## Picking one of the crystals that contain gallium by its transverse speed of sound

Which crystal should we pick? The candidates are 13 crystals that contain gallium. The goal is a transverse speed of sound of 2.706 km/s, within 0.040 km/s. We compute the transverse speed of sound of each candidate separately, with MACE-MPA-0 in MACE 0.3.16. Earlier calculations give the volume per atom of each candidate. They are listed below.

| candidate | volume per atom (Å³) |
|---|---|
| Ga3CuP2S2 (P-4m2) | 20.088 |
| Ga2In4Sb2AsP3 (Cm) | 27.886 |
| SrGa2 (P6/mmm) | 26.090 |
| Ga2Ni6B (P-62m) | 10.905 |
| ScGa11Ge6O30 (P1) | 11.575 |
| Ga2In2GeO8 (C2/m) | 12.960 |
| Al2Ga2GeSb2Te (C2) | 28.590 |
| AlGaIn2Sb2As2 (Fmm2) | 29.633 |
| Al2GaSb3As4P2 (Cm) | 24.584 |
| Ba4AlGa3Si4H4 (P3m1) | 20.890 |
| GdGa3O6 (Cm) | 12.576 |
| Mn2AlGaIn2 (P4mm) | 18.036 |
| Ga3InB2P6 (C2) | 18.069 |

We can use a trend seen in crystals that contain gallium. Those with a larger volume per atom mostly have a lower transverse speed of sound.

We start with Ga2Ni6B. The result is 2.865 km/s. Since the value exceeds the target, the next candidate should have a larger volume per atom. This is Ga2In2GeO8, at 12.960 Å³, which yields 3.146 km/s. The value for Ga2In2GeO8 went the wrong way. A rule of thumb is only a tendency. Clearly the volume per atom is not the whole story. We keep searching. Since the value exceeds the target, the next candidate should have a larger volume per atom. This is Ga3CuP2S2, at 20.088 Å³, which yields 2.833 km/s. From a straight line through the last two results, we expect the target near a volume per atom of 22.980 Å³. Among those left, Al2GaSb3As4P2 is nearest, with 24.584 Å³. There we get 2.090 km/s. A linear estimate from the last two results points to a volume per atom near 20.856 Å³. The closest remaining candidate is Ba4AlGa3Si4H4, with 20.890 Å³. Its result is 2.717 km/s. That is our crystal. In total we made five runs.